Finding a crystal with the right shear modulus among crystals that contain gallium

We want to find, among 14 crystals that contain gallium, a crystal with a shear modulus of 67.73 GPa, allowing 3.00 GPa either way. The shear modulus is calculated for one candidate after another with PET-OMat-S in UPET. The table below lists the formation energy of each candidate, taken from earlier calculations.

```
candidate	formation energy (eV/atom)
Ga5As4N (Imm2)	-0.243
Ga2Pd3Sb2 (C2/m)	-0.416
Li4Ga4Si3Ge (P-43m)	-0.176
AlGaBiP (Ima2)	-0.105
YGaN2 (P4/mmm)	-0.697
GaSb2AsP2 (Cm)	0.059
Al3Ga3Bi2N4 (Cm)	-0.298
Al3Ga4InAs8 (Pm)	-0.365
GaB4P5 (Cm)	-0.298
Al2Ga2P3N (Fmm2)	-0.535
AlGaIrRu (P4mm)	-0.604
Ga2TlP3 (I-4m2)	-0.183
Ga5Sb2P3 (R3m)	-0.232
Al3Ga3As5P (P3m1)	-0.414
```

A useful pattern from earlier results: among crystals that contain gallium, a higher formation energy mostly comes with a lower shear modulus. We will use this as a guide. We start with Al3Ga3As5P. The calculation gives 40.32 GPa. Since the value falls short, we look for a lower formation energy. AlGaIrRu has -0.604 eV/atom, and its result is 103.65 GPa. From a linear estimate through the last two points, the target lay near a formation energy of -0.496 eV/atom. The nearest candidate left was Al2Ga2P3N, with -0.535 eV/atom. Its result was 54.91 GPa. The search is now finished, and it has not found the crystal we were after. From the rule behind the search and the values computed so far, the formation energy should fall between -0.604 eV/atom and -0.535 eV/atom. Checking the remaining candidates shows that none of them is in this range. The nearest result came from Al2Ga2P3N, at 54.91 GPa.